### Target volume per atom for CdTe (zinc blende): scan of pressure

Sought: the pressure at which CdTe (zinc blende) has a volume per atom of 32.4 Å³, within 0.2 Å³. Calculations with Stillinger-Weber in LAMMPS. Calculations can be run at 0, 1, 2 and 4 GPa and at no other settings.

Starting at 0 GPa, the result is 34.4 Å³. Current value: too high. Because pressure lowers the volume per atom, the search moves to 1 GPa and obtains 33.3 Å³. A straight line through the last two results points to about 1.8 GPa. The nearest setting, 2 GPa, gives 32.3 Å³. That matches 32.4 Å³ within tolerance, and the search stops here, after three runs.